# Steering the mean nearest-neighbour distance of SiGe (P-3m1) with the biaxial strain in the (0001) plane

The goal is to find the biaxial strain in the (0001) plane at which the mean nearest-neighbour distance of SiGe (P-3m1) comes to 2.3906 Å, give or take 0.0009 Å. The tool for this is Tersoff, run in LAMMPS 22 Jul 2025. Runs were possible at a fixed set of values, namely 0, +1, +2 and +3 %.

At +1 %, the first calculation yields 2.4000 Å. The value stands too high at this point. Because stretching a crystal usually moves its atoms apart, the right move is clear. The search goes to 0 %. There it finds 2.3907 Å. That counts as a match for 2.3906 Å. The search stops after two runs.